The task is to find the thickness of a film with (11-20) faces at which ZrTiN2 (R-3m) has a surface energy of 2.949 J/m², within 0.009 J/m². I use PBEsol calculations in VASP for it. I can run the calculations at 4.7, 6.2, 7.8 and 9.3 Å and at no other settings.

I start at 6.2 Å and get 2.883 J/m². That falls short of the target, but one run alone does not show which way to go. At 9.3 Å I get 2.780 J/m².

The last step goes the wrong way, so I try 4.7 Å, on the other side. It gives 2.955 J/m². That result is close enough to 2.949 J/m², and the search ends after three runs.